Which of 14 crystals that contain titanium has a net spin moment per atom of 0.34 μB, within a tolerance of 0.04 μB? To answer this, the net spin moment per atom of individual candidates is calculated in turn with LDA in CP2K 2026.2. Prior to these calculations, the crystal structures were relaxed with PBE.

The density of states near the Fermi level of each candidate is known from earlier calculations and is listed in the following table.

| candidate | structure | DOS within 0.2 eV of the Fermi level (states/eV per atom) |
|---|---|---|
| TiV3SnC3 | P3m1 | 0.9 |
| Ti2Al2Cu3Ag | Pm | 0.8 |
| TiCo4Ge | P-6m2 | 1.1 |
| TiVO4 | Cmmm | 0.5 |
| TiVCrN3 | P3m1 | 0.9 |
| TiMnBiAs | P3m1 | 0.7 |
| Ti2CrN3 | P-3m1 | 0.5 |
| La2TiFeO6 | P4/mmm | 0.3 |
| TiMnSbAs | P3m1 | 0.7 |
| Na2Ti2Sb2O | I4/mmm | 0.6 |
| TiCr3O6 | R3 | 0.4 |
| TiFe2BiO6 | R3 | 0.9 |
| TiMnCo2 | Heusler | 0.5 |
| TiAlNiCu | P4mm | 0.9 |

Among crystals that contain titanium, a higher density of states near the Fermi level has generally been found to accompany a smaller net spin moment per atom in earlier results. The selection of candidates is guided accordingly.

Starting with TiV3SnC3, the calculated net spin moment per atom is 0.23 μB. This value is too low, so a crystal with a lower density of states near the Fermi level is considered next: Ti2Al2Cu3Ag, whose density of states near the Fermi level is 0.8 states/eV per atom. It gives 0.00 μB. With Ti2Al2Cu3Ag, the result diverged from the target in spite of the rule of thumb, which suggests that more than the density of states near the Fermi level is involved. To raise the result, a candidate with a lower density of states near the Fermi level is selected, namely Na2Ti2Sb2O (0.6 states/eV per atom). It yields 0.00 μB. Since the result falls short of the target, the next candidate is chosen with a lower density of states near the Fermi level. This is TiCr3O6, with a density of states near the Fermi level of 0.4 states/eV per atom, and its calculation yields 0.20 μB. Drawing a straight line through the two most recent results, the target corresponds to a density of states near the Fermi level of roughly 0.3 states/eV per atom. Among the candidates left, La2TiFeO6, with 0.3 states/eV per atom, lies closest, and its calculation gives 0.34 μB. The deviation from the target lies within the tolerance. This crystal is accordingly the one sought, found after five runs.